Finding the biaxial strain in the (100) plane at which BaCaZrHfO6 (I-4) reaches a chosen mean nearest-neighbour distance

At what biaxial strain in the (100) plane does the mean nearest-neighbour distance of BaCaZrHfO6 (I-4) come to 2.1775 Å, within 0.0010 Å? Calculations with PBEsol in VASP will settle this. It is worth stating the constraint explicitly: the only settings available for runs are -1, -0.5, 0, +0.5 and +1 %.

A first run at -0.5 % yields 2.1713 Å. The value so far is too low. Since stretching a crystal usually moves its atoms apart, the next setting should lie on the side this indicates, and so we take +0.5 %, which gives 2.1830 Å. A straight line through the last two runs reaches the target at about +0.03 %. The nearest available setting is 0 %, and it gives 2.1778 Å. This result is within the tolerance, so the search is finished.